Searching crystals of space group P3m1 that contain hydrogen for a target minimum direct gap

Which of 10 crystals of space group P3m1 that contain hydrogen has a minimum direct gap of 0.4 eV, within 0.1 eV? We calculate the minimum direct gap one candidate at a time with HSE06@PBE in GPAW. Prior to these calculations, each structure was relaxed using PBEsol.

Known values of mean atomic mass for all candidates:

\begin{tabular}{lr}
\hline
candidate & mean atomic mass (u) \\
\hline
CaGaSnH & 57 \\
KLaZnH6 & 28 \\
BaGaSiH & 59 \\
CaGaGeH & 46 \\
KLuZnH6 & 32 \\
BaGaGeH & 70 \\
BaGaSnH & 82 \\
SrAlSiH & 36 \\
BaTlSiH & 93 \\
CaGaSiH & 35 \\
\hline
\end{tabular}

Earlier results for crystals of space group P3m1 that contain hydrogen show that those with a higher mean atomic mass mostly have a smaller minimum direct gap. This guides the choice of candidates.

A first run on BaGaGeH yields 0.6 eV. Above target, so we choose a higher mean atomic mass. BaGaSnH (82 u) gives 0.9 eV. The result of BaGaSnH moved away from the target, against the rule of thumb, so mean atomic mass is not all that counts. The search continues. With the result too high, we turn to BaTlSiH, which has a higher mean atomic mass (93 u). Result: 0.4 eV. With this result, the crystal that was looked for is found after three runs.